The question addressed is at which pressure the lattice parameter a of SiGeN2O (Cc) comes to 9.1514 Å, within 0.0090 Å. It is answered with PBE calculations in VASP 6.6.1. Runs are restricted to 0, 2, 4 and 6 GPa.

The initial calculation is performed at 0 GPa and yields 9.2100 Å. Because pressure usually shortens the lattice parameters, and the value so far is too high, the search was moved to 2 GPa. A value of 9.1519 Å was found. The result is close enough to 9.1514 Å, so the search is ended. In total, two runs were made.